Task: pick out, from 13 crystals that contain magnesium, one with a volume per atom of 24.13 Å³ (within 0.50 Å³). The volume per atom comes from PBEsol runs in ABINIT, one crystal per run. The mean atomic mass of each candidate is known in advance. Here it is.

```json
[
  {"candidate": "MgTiO3 (cubic perovskite)", "mean atomic mass (u)": 24},
  {"candidate": "Mg2Zn2SeS3 (P3m1)", "mean atomic mass (u)": 44},
  {"candidate": "MgAg (CsCl type)", "mean atomic mass (u)": 66},
  {"candidate": "Mg3N (P6_322)", "mean atomic mass (u)": 22},
  {"candidate": "MgZn3O4 (P-43m)", "mean atomic mass (u)": 36},
  {"candidate": "MgB2 (P6/mmm)", "mean atomic mass (u)": 15},
  {"candidate": "MgZn3SeS3 (P3m1)", "mean atomic mass (u)": 49},
  {"candidate": "MgCdGeSnO6 (R3)", "mean atomic mass (u)": 42},
  {"candidate": "MgGeN2 (P3m1)", "mean atomic mass (u)": 31},
  {"candidate": "Mg2GeSnO6 (R3)", "mean atomic mass (u)": 34},
  {"candidate": "MgSc2Se4 (spinel)", "mean atomic mass (u)": 61},
  {"candidate": "MgPdSb (half-Heusler)", "mean atomic mass (u)": 84},
  {"candidate": "Ca2MgO3 (Immm)", "mean atomic mass (u)": 25}
]
```

Earlier work on crystals that contain magnesium helps here. In those crystals, the volume per atom mostly rises as the mean atomic mass rises. So we pick candidates accordingly. The first candidate is MgZn3SeS3. Its volume per atom comes out at 20.81 Å³. Too low. The next candidate should have a higher mean atomic mass. We take MgSc2Se4 (61 u), which gives 24.40 Å³. This crystal meets the target of 24.13 Å³. The search is complete.